# A wanted minimum direct gap for Be2C (antifluorite): finding the right pressure

In this example, the pressure is sought at which the minimum direct gap of Be2C (antifluorite) reaches 4.176 eV, within 0.008 eV. The question is answered by calculations with PBEsol in Quantum ESPRESSO. The choice of settings is limited, since a run can be set up only at 0, 5, 10, 15 and 20 GPa.

The first run is made at 0 GPa, and a value of 4.132 eV is obtained.

The first run was made at an end of the range, and the value obtained was too low. Only the settings on one side therefore remain, so 10 GPa is tried next. It gives 4.215 eV.

A straight line through the last two runs reaches the target at about 5.3 GPa. The nearest setting available is 5 GPa, where 4.175 eV is obtained.

The difference from the target, 4.176 eV, is now within the tolerance, so the search can be ended.